### Locating a chosen ionisation energy among films with (001) faces

Among 11 films with (001) faces, we look for one whose ionisation energy comes to 6.9 eV, allowing 0.1 eV. The ionisation energy is obtained with PBE in GPAW, candidate by candidate. Each candidate has a mean nearest-neighbour distance known from earlier calculations. These values appear in the following table.

| candidate | crystal structure | film | mean nearest-neighbour distance (Å) |
|---|---|---|---|
| ZrGeSO3(001) | – | 11 Å, S at the surface | 1.9346 |
| Na3AsS4(001) | P-42_1c | 18.0 Å | 2.4580 |
| ZrHfO4(001) | P2_1 | 15.8 Å | 2.0636 |
| SrSnO3(001) | Pnma | 8.7 Å | 2.1311 |
| MgTe(001) | – | 12 Å, Te at the surface | 2.8777 |
| CaSe(001) | rock salt | 11.9 Å | 2.9457 |
| GeO2(001) | P4_32_12 | 7.3 Å | 1.7430 |
| NaVO3(001) | C2/c | 11.2 Å | 1.8217 |
| SiGeO4(001) | P2_1/c | 7.0 Å | 1.7178 |
| NbNO(001) | P2_1/c | 5.1 Å | 1.8905 |
| CdAs(001) | Pbca | 12.2 Å | 2.5674 |

Previous results for films with (001) faces indicate that a larger mean nearest-neighbour distance mostly comes with a lower ionisation energy. Candidates are chosen with this in mind. A first calculation, for NbNO(001), yields an ionisation energy of 6.5 eV. Being too low, the value points to a smaller mean nearest-neighbour distance. Accordingly, SiGeO4(001) (1.7178 Å) is calculated next, giving 7.2 eV. A straight line through the last two results puts the target at a mean nearest-neighbour distance of about 1.7918 Å. Of the crystals left, NaVO3(001) comes nearest, at 1.8217 Å, and gives 6.9 eV. That matches the target of 6.9 eV within the tolerance, so this is the crystal that was looked for.